## Searching crystals of space group P4/mmm that contain ruthenium for a chosen bulk modulus

We look for the crystal among 13 crystals of space group P4/mmm that contain ruthenium whose bulk modulus is 290.85 GPa, within 5.00 GPa, and calculate the bulk modulus of one candidate at a time with SevenNet-l3i5 in SevenNet 0.13.0. Previous calculations fix the formation energy of every candidate. The table below gathers these results.

```
candidate   formation energy (eV/atom)
Co2NiRuSi8                       -0.44
CuRu3                             0.17
LiLaRu2O6                        -1.60
NaLaRu2O6                        -1.65
SrCaRu2O6                        -1.69
BaCaRu2O6                        -1.68
Ca2TiRuO6                        -2.38
NiPtRu2                           0.11
RbLaRu2O6                        -1.65
BaSrRu2O6                        -1.72
Ga2Ru                            -0.43
V2FeRu                           -0.25
KLaRu2O6                         -1.68
```

Among crystals of space group P4/mmm that contain ruthenium, a higher formation energy mostly goes with a higher bulk modulus, as earlier results show. The search uses this to pick candidates.

The first candidate is BaSrRu2O6, and its bulk modulus is 161.13 GPa. That is too low, so the next candidate has a higher formation energy: NiPtRu2, at 0.11 eV/atom. It gives 230.17 GPa. Too low, so we pick a crystal with a higher formation energy. The choice is CuRu3, at 0.17 eV/atom, which gives 290.91 GPa. This meets the target of 290.85 GPa, so this crystal is the one sought.